# In-plane stress of Zr3HfNb2N6 (P3m1) as a function of biaxial strain in the (0001) plane

Zr3HfNb2N6 (P3m1): the biaxial strain in the (0001) plane that gives an in-plane stress of -2.212 GPa within 0.500 GPa is sought. Each run uses PBEsol in the unnamed plane-wave code. The available settings are -1, -0.5, +0.5 and +1 %, and no others can be run.

Run 1: +0.5 %, result 2.330 GPa. As more stretching needs more tensile stress, a value that is too high calls for a step toward -0.5 %. That run gives -2.437 GPa. Done: -2.437 GPa at -0.5 %. Two runs in all.